Setting the maximum zone-centre phonon frequency without LO shift of Sn2SeS (R-3m) by varying the biaxial strain in the (10-10) plane

Sought: the biaxial strain in the (10-10) plane that brings the maximum zone-centre phonon frequency without LO shift of Sn2SeS (R-3m) to 184.68 cm⁻¹, within 0.50 cm⁻¹. Each run uses PBE in VASP 6.6.1. Only the settings -3, -2, -1 and 0 % are available for calculation, and no values in between can be run.

The first run, at 0 %, gives 174.79 cm⁻¹. Since the first run already used an end setting and fell short, the remaining candidates all lie on one side of it. Of these, −1 % was tried next and gave 177.85 cm⁻¹. By a straight line through the last two runs, the target lies at about −3.2 %. Taking the nearest setting, −3 %, the result is 184.46 cm⁻¹. That result is within the tolerance, and the search stops after three runs.